**Setting the biaxial strain in the (001) plane so that LiGaSeS (I2_12_12_1) has the required strain normal to the plane**

Task: determine the biaxial strain in the (001) plane for which the strain normal to the plane of LiGaSeS (I2_12_12_1) equals 1.676 % to within 0.200 %, using r2SCAN calculations in the unnamed plane-wave code. Only -1.5, -0.75, +0.75 and +1.5 % may be used as settings for the runs.

The first run, at +1.5 %, gives -1.886 %. At present the value is too low. It is known that a crystal that is stretched in a plane usually gets thinner across it, so the search moves to +0.75 %. This gives -0.937 %. A straight line through the last two runs reaches the target at about -1.32 %. The nearest available setting is -1.5 %, which gives 1.816 %. That is close enough to the target, so we stop here.

The following table sets out each run in turn, in the order in which the calculations were made.

| strain (%) | normal strain (%) |
|---|---|
| 1.5 | -1.886 |
| 0.75 | -0.937 |
| -1.5 | 1.816 |